At what share of Se replaced by Te does GeSnSe4 (single layer) have a mean nearest-neighbour distance of 2.80 Å, within 0.01 Å? MACE-MPA-0 runs in MACE are used to find out. The available settings are 0, 12.5, 62.5, 75 and 100 %, and nothing in between can be run.

A first calculation at 62.5 % returns 2.76 Å.

The value falls short of the target. To find the direction, a second run is made at 12.5 %. Result: 2.65 Å.

Drawing a straight line through the last two results puts the target at about 81 %. The run at 75 %, the nearest setting, gives 2.80 Å.

Here the search ends, since the result is within the tolerance.

Below, each run from the text above appears in sequence.

```
share replaced (%)  mean nearest-neighbour distance (Å)
62.5                                               2.76
12.5                                               2.65
75                                                 2.80
```